### Looking through crystals of space group P4mm for the required bulk modulus

Among 15 crystals of space group P4mm, I am looking for one with a bulk modulus of 111.13 GPa, within 6.00 GPa. I calculate the bulk modulus one candidate at a time with MACE-MPA-0+D3(BJ) in MACE 0.3.16.

For each candidate, the volume per atom from earlier calculations is listed below.

| candidate | volume per atom (Å³) |
|---|---|
| TlSbO2 | 19.7 |
| Cs3TaNb2O9 | 18.7 |
| ZnPb3O4 | 18.4 |
| MgSn5O6 | 17.9 |
| MgSn3O4 | 17.7 |
| Ba2TaGaN4 | 16.3 |
| BaSrZrSnO6 | 14.4 |
| Cu2Bi2SeSO2 | 16.4 |
| MgPbO2 | 17.0 |
| Bi2IBrO2 | 22.0 |
| CaTi3Pb2O9 | 12.4 |
| KLaHfSnO6 | 13.6 |
| ScAl2GaN4 | 9.5 |
| BaCaTi2O6 | 12.4 |
| Cu2ICl | 21.4 |

For crystals of space group P4mm, the bulk modulus is mostly lower where the volume per atom is larger, according to earlier results. This guided my choice.

First I calculated BaCaTi2O6, and the bulk modulus is 125.79 GPa.

Above target, so the next candidate is KLaHfSnO6, with a larger volume per atom of 13.6 Å³. It gives 166.47 GPa.

The rule of thumb failed for KLaHfSnO6, whose result moved away from the target. The volume per atom alone does not settle it, so the search continues. Since the result is too high, I moved to MgPbO2, whose volume per atom is larger at 17.0 Å³. The result is 46.15 GPa.

Drawing a straight line through the two latest results suggests a volume per atom of roughly 15.2 Å³. The closest remaining crystal is BaSrZrSnO6, at 14.4 Å³, which yields 146.17 GPa.

From a linear estimate over the last two runs, the volume per atom should be about 15.3 Å³. The closest remaining candidate is Ba2TaGaN4 at 16.3 Å³, which gives 111.54 GPa.

This is the crystal I was looking for, so the search ends after five runs.